Search for the share of Fe replaced by Ru that gives Fe6PdPt (P4/mmm) a target lattice parameter a

The question is at which share of Fe replaced by Ru the lattice parameter a of Fe6PdPt (P4/mmm) reaches 3.804 Å, within 0.006 Å. Calculations with MACE-MPA-0 in MACE answer it. No runs can be made at settings other than 0, 4.17, 8.33 and 16.67 %.

A first run at 0 % gives 3.742 Å.
Run 1 used the outermost setting. The value was below the target. Settings past this end do not exist. The search therefore continues inward with 4.17 %. This run gives 3.808 Å.
This value is within the tolerance around the target of 3.804 Å. The search is complete after two runs.
An exact 3.804 Å would follow at roughly 3.92 %, by interpolation between runs.